For HfRh3 (Cu3Au type), the maximum zone-centre phonon frequency without LO shift should be 218 cm⁻¹, within 2 cm⁻¹. Which pressure gives this? PBEsol calculations in VASP are used to find out. Runs are possible only at 0, 5, 10, 15 and 20 GPa.

We begin at 0 GPa and get 212 cm⁻¹. The first run sat at an end of the range. Its value was too low. So only the settings on one side are left. We try 10 GPa next and get 233 cm⁻¹. From the last two runs, a straight line puts the target at about 2.9 GPa. The nearest setting is 5 GPa. There we get 223 cm⁻¹. The results for 0 GPa and 5 GPa bracket 218 cm⁻¹. Both miss the tolerance. We report 5 GPa as the closest, with 223 cm⁻¹. A straight line through the two results gives about 2.7 GPa for the target.